At what biaxial strain in the (001) plane does the volume per atom of CoRh2O4 (spinel) come to 11.071 Å³, within 0.020 Å³? The runs below, done with r2SCAN in VASP, answer this. Keep in mind that we can run it at -2, -1, 0, +1 and +2 %, and at no other setting.

Starting at 0 %, the result was 10.988 Å³. The value so far is too low. Since stretching a crystal usually gives it more volume, the next setting belongs on the side that corrects this, so I tried +1 %, which gives 11.075 Å³.

That meets the target within the tolerance, so there was no need to go further. In all, the search used two runs. An interpolation between the runs suggests that exactly 11.071 Å³ would be reached near +0.95 %.